We look for the shear strain between [001] and [110] that brings the mean nearest-neighbour distance of MnNi (CsCl type) to 2.4061 Å, to within 0.0030 Å, calculating with LDA in VASP 6.6.1. The settings available for the runs were 0, +1.5, +3 and +4.5 %, and no others.

Starting with 0 %, we get 2.4488 Å. Because the starting setting was already at the edge of the range, a result that is too high leaves the search with only one direction to move in. Trying +1.5 % next gives 2.4314 Å.

Going by a straight line through the last two runs, the target lies at about +3.7 %. So the next run is at +3 %, the nearest possible setting, which gives 2.4142 Å. The last step went the right way but not far enough, so we go further, to +4.5 %. It gives 2.3969 Å. The settings +3 % and +4.5 % are neighbours, and the target of 2.4061 Å lies between their results, yet neither result falls within the tolerance. The closer of the two is +3 %, with 2.4142 Å. A straight line between the two results reaches 2.4061 Å at about +3.7 %.